Using VASP with rev-vdW-DF2, several runs were made to find the share of S replaced by Se at which SnS (Cmc2_1) has a lattice parameter b of 11.6141 Å, allowing a difference of 0.0100 Å. Only a fixed set of settings is available for the runs, namely 0, 25, 62.5, 87.5 and 100 %.

The first run, at 25 %, gives 11.5280 Å. This is too low, and one run alone does not show which way to go, so a second run is made at 87.5 %. It gives 11.6934 Å. A straight line through the last two runs reaches the target at about 58 %. The nearest setting available is 62.5 %, which gives 11.6190 Å. The result is within the tolerance, so the search is complete after three runs.